The task is to find the share of Ba replaced by Pb that brings the mean nearest-neighbour distance of BaTiO3 (R3m) to 2.054 Å, within 0.003 Å. Each run is a calculation with PBE in the unnamed plane-wave code. The choice of setting is limited. A run can be made at 0, 33.3, 66.7 and 100 % only.

A first calculation at 100 % yields 1.991 Å. The value from the first run is too low. That run used the outermost setting, so nothing lies further in that direction. We therefore turn to 66.7 %, and obtain 2.015 Å.

A straight line through the last two runs reaches the target at about 13 %. The nearest available setting is 0 %. It gives 2.052 Å. This is within the tolerance. No further run is needed.